A crystal with a set band gap, sought among crystals of space group P3_121

Among 13 crystals of space group P3_121, we seek one with a band gap of 1.984 eV (within 0.300 eV). Candidates are calculated singly, with PBEsol in GPAW 26.7.0, until one meets this. All structures had first been relaxed with PBE, and the calculations were then done on them.

For each candidate we already know the mean atomic mass, as listed below.

\begin{tabular}{lr}
\hline
candidate & mean atomic mass (u) \\
\hline
BeBr2 & 56.27 \\
GaBiO4 & 57.12 \\
BeF2 & 15.67 \\
BeCl2 & 26.64 \\
HgS & 116.33 \\
SnO2 & 50.24 \\
SiO2 & 20.03 \\
BeH2 & 3.68 \\
FePO4 & 25.14 \\
AlPO4 & 20.33 \\
ZnS & 48.72 \\
GaAsO4 & 34.77 \\
TiO2 & 26.62 \\
\hline
\end{tabular}

Since earlier results for crystals of space group P3_121 show the band gap mostly to be smaller when the mean atomic mass is higher, the candidates are chosen with this in mind. We start with TiO2. Its band gap is 3.176 eV. The result is above the target. We therefore move to a higher mean atomic mass and take GaAsO4 (34.77 u), which gives 3.046 eV. As the result lies above the target, the next choice is SnO2, with a higher mean atomic mass of 50.24 u. It gives 1.840 eV. Since this agrees with 1.984 eV, the crystal sought has been found, after three runs.